Searching among crystals of space group R3m for a crystal with a target mean nearest-neighbour distance

Out of 10 crystals of space group R3m we seek one whose mean nearest-neighbour distance is 2.481 Å to within 0.010 Å, computing the mean nearest-neighbour distance for one candidate at a time with PET-OMat-S in UPET.

The mean atomic mass of each candidate is already known and is listed below.

| candidate | mean atomic mass (u) |
|---|---|
| TiCoPd3Si10 | 47 |
| Si3Ge2Sn2C3 | 50 |
| Ge4SnTe4S | 95 |
| Mn2TeS | 67 |
| CrNiTe2 | 91 |
| MgCu4SeS4 | 49 |
| Si3Ge2 | 46 |
| V2NiRuSi2 | 53 |
| VGe2Sb | 79 |
| ZnSnAs2 | 83 |

Among crystals of space group R3m, a higher mean atomic mass has mostly gone together with a larger mean nearest-neighbour distance in earlier results. The search uses this as a guide. We start with MgCu4SeS4. Its mean nearest-neighbour distance comes out as 2.282 Å. The value is too low. We move to a higher mean atomic mass and take Mn2TeS (67 u), which gives 2.499 Å. The result lies above the target, which points to a lower mean atomic mass. The next candidate is V2NiRuSi2, with 53 u, and it gives 2.399 Å. The search is concluded at this step. Given the rule that guided it and the values obtained, the mean atomic mass sought lies between 53 u and 67 u. Among the candidates that have not been tried, there is none in this range. For comparison, the closest result was that of Mn2TeS, at 2.499 Å, after three runs in total.